### Screening of single layers for a given ionisation energy

We looked for an ionisation energy of 9.057 eV, within 0.090 eV, among 14 single layers. One candidate at a time was calculated with HSE06@PBE in GPAW 26.7.0. The calculations used structures that had previously been relaxed with PBEsol. Earlier calculations provide the band gap for every candidate. These values are given in the following table.

```
candidate	band gap (eV)
TeI	1.51
NbAgCl6	3.02
Hf2SeS3	1.65
ZrHfS4	2.05
GeSnS4	1.75
In3Se2S	2.56
Bi6Sb2Se11S	1.23
LiBiCl4	3.84
Al8Te2Se5S	2.47
Zr2Hf2Se5S3	1.41
Ga4Se3S	3.02
HfO2	6.82
Bi6Te6Se2S	1.41
Zr3Se4S2	1.46
```

Among single layers, a larger band gap mostly goes with a higher ionisation energy, according to earlier results. We use this to guide the search.

We started with Zr2Hf2Se5S3, which gave 6.138 eV.

The last result fell short of the target. We therefore moved to a larger band gap and calculated LiBiCl4 (3.84 eV), obtaining 8.048 eV.

With the result below the target, we turned to HfO2, whose band gap of 6.82 eV is larger. It yielded 9.113 eV.

It is therefore the crystal that was looked for. The search required three runs.